This protocol describes a search through 15 crystals of 5 elements for a longitudinal speed of sound of 5.409 km/s, within 0.100 km/s. The candidates are calculated one by one with MACE 0.3.16 at the MACE-MPA-0 level. Earlier calculations already give the mean nearest-neighbour distance for every candidate. These values are collected in the following table.

| candidate | structure | mean nearest-neighbour distance (Å) |
|---|---|---|
| YMn6Si2Ge2Sn2 | P6/mmm | 2.5960 |
| LuYSc2Ta4O16 | C2 | 1.9648 |
| Ba2LaNbCu2O8 | P4/mmm | 2.1724 |
| Al8In2Sb4AsP5 | Cm | 2.4618 |
| BaSrTiSnO6 | F-43m | 2.1680 |
| Zr2HfMoC2N2 | Cm | 2.2314 |
| AlGaCu2Te2Se2 | C2 | 2.5000 |
| BaSrTiNbO6 | Pmmm | 2.1872 |
| Si3GeC2S2O2 | P1 | 1.8076 |
| Al2Ga4Sb2AsP3 | Cm | 2.4463 |
| Y2Sc2AlInAs6 | P2/m | 2.7885 |
| Al3GaGeSb2Te | Cm | 2.5612 |
| MgZnCdHgSe4 | Pm | 2.5719 |
| Ga3B2SbAs3N3 | P31m | 1.9308 |
| BaSr2CaSb2O | I4mm | 2.8284 |

For crystals of 5 elements, earlier results indicate that the longitudinal speed of sound is mostly lower when the mean nearest-neighbour distance is larger. The next candidate is chosen with this in mind. For Zr2HfMoC2N2, the first candidate, the longitudinal speed of sound is 6.193 km/s. The value exceeds the target. A candidate with a larger mean nearest-neighbour distance is AlGaCu2Te2Se2 (2.5000 Å), and its result is 3.949 km/s. Linear estimate from the last two points: a mean nearest-neighbour distance of about 2.3252 Å. The closest remaining candidate is Al2Ga4Sb2AsP3, at 2.4463 Å, and it yields 5.236 km/s. The search ran for three runs and did not find the wanted crystal. Both the rule that steered it and the results so far call for a mean nearest-neighbour distance between 2.2314 Å and 2.4463 Å. The list of untried candidates contains no crystal with a mean nearest-neighbour distance in that range. The closest result was that of Al2Ga4Sb2AsP3, 5.236 km/s.